### Biaxial strain in the (0001) plane and the density of SnS2 (CdI2 type)

Calculations with PBE+D3(BJ) in VASP show at which biaxial strain in the (0001) plane the density of SnS2 (CdI2 type) comes to 4.62 g/cm³, within 0.01 g/cm³. Only the settings -3.6, -2.4, -1.2 and 0 % are available for runs.

First, a run at 0 %. It gives 4.49 g/cm³. The value so far is too low. It is known that stretching a crystal usually lowers its density. The next run therefore used -2.4 % and gave 4.62 g/cm³. This matches the target within the tolerance, so the search ends after two runs.